# Tuning the in-plane stress of Zr4Ti3N7 (C2/m) by varying the biaxial strain in the (001) plane

At which biaxial strain in the (001) plane does the in-plane stress of Zr4Ti3N7 (C2/m) come to 9.511 GPa, within 1.000 GPa? This is found out here by a series of calculations with PBEsol, carried out in VASP 6.6.1. The choice of settings is limited, since a run can be set up only at -2, -1, +1 and +2 %.

To begin with, a calculation is made at +1 %. It gives 5.005 GPa. The result obtained so far is too low. This can be corrected by using the fact that more stretching needs more tensile stress. On that basis +2 % is chosen, giving 9.611 GPa. This is within the tolerance, so the search is complete. When the results of the runs are interpolated, a setting of about +1.98 % is found for exactly 9.511 GPa.